## Screening crystals that contain bismuth for a chosen formation energy

Among 12 crystals that contain bismuth, we look for a formation energy of -2.51 eV/atom within 0.10 eV/atom. Candidates are run one after another, with r2SCAN in VASP.

Earlier calculations give the mean nearest-neighbour distance of each candidate. They are listed below.

| candidate | mean nearest-neighbour distance (Å) |
|---|---|
| Bi2SeSI2 (Pmc2_1) | 2.84 |
| YScBi2O6 (P3m1) | 2.26 |
| Bi2Se2ICl (Pmn2_1) | 2.85 |
| Na2NbBiO6 (Fm-3m) | 2.15 |
| InAg9AuBi (Amm2) | 2.91 |
| KRu2BiO6 (Imm2) | 2.07 |
| ScBi (rock salt) | 3.01 |
| Mg3BiAs2P (P-6m2) | 2.56 |
| YBi2 (Cmcm) | 3.24 |
| Sr2NbBiO6 (I4/m) | 2.15 |
| GaBi (zinc blende) | 2.75 |
| In2AuBi (F-43m) | 3.21 |

For crystals that contain bismuth, those with a larger mean nearest-neighbour distance mostly have a higher formation energy. We use this to choose the next candidate.

We calculate Sr2NbBiO6 first and get -2.71 eV/atom.

Below target. Mg3BiAs2P has a larger mean nearest-neighbour distance, 2.56 Å, and gives -0.26 eV/atom.

Since the result is too high, the next candidate has a smaller mean nearest-neighbour distance: YScBi2O6, at 2.26 Å, giving -2.47 eV/atom.

The result meets the target of -2.51 eV/atom, so this is our crystal.